Calculations with PET-MAD-S 1.6 in UPET 0.3.1, made for one candidate at a time, are used to identify which of 11 crystals that contain antimony has a longitudinal speed of sound of 3.9 km/s, within 0.1 km/s.

Each candidate's volume per atom, from earlier calculations, appears in the table below.

| candidate | structure | volume per atom (Å³) |
|---|---|---|
| GaIn6Sb7 | R3m | 34.1 |
| Ga3InSb4 | Pm | 30.4 |
| Al3In3Sb4N2 | P3m1 | 25.0 |
| AlGa7Sb4As4 | P3m1 | 25.9 |
| AlIn5SbAs3P2 | Cm | 27.4 |
| Al2GaSb3 | I-4m2 | 29.3 |
| Al4SbAsP2 | Cm | 23.2 |
| Cu2AgSbS4 | I-42m | 20.9 |
| Ga3In2AuSb6 | P3m1 | 30.9 |
| CsSbSe2 | P2/c | 40.0 |
| Mg3SbAs | P2/c | 23.6 |

For crystals that contain antimony, earlier results indicate that the longitudinal speed of sound is mostly lower where the volume per atom is larger. This trend guides the choice.

First in line is GaIn6Sb7. Its calculated longitudinal speed of sound is 3.6 km/s. This is too low, so a crystal with a smaller volume per atom comes next: Ga3In2AuSb6, whose volume per atom is 30.9 Å³. It gives 3.5 km/s. The result for Ga3In2AuSb6 moved away from the target, against the rule of thumb, so the volume per atom is not all that determines the outcome. The search continues. A smaller volume per atom is needed after this low result, and AlIn5SbAs3P2, at 27.4 Å³, is calculated next, giving 4.3 km/s. A straight line through the last two results places the target at a volume per atom of about 29.1 Å³. Of the remaining candidates, Al2GaSb3 comes closest (29.3 Å³), and it gives 4.3 km/s. The value is above the target. Moving to a larger volume per atom, the search turns to Ga3InSb4 (30.4 Å³), which gives 3.9 km/s. In total five runs were needed to find the crystal that was looked for.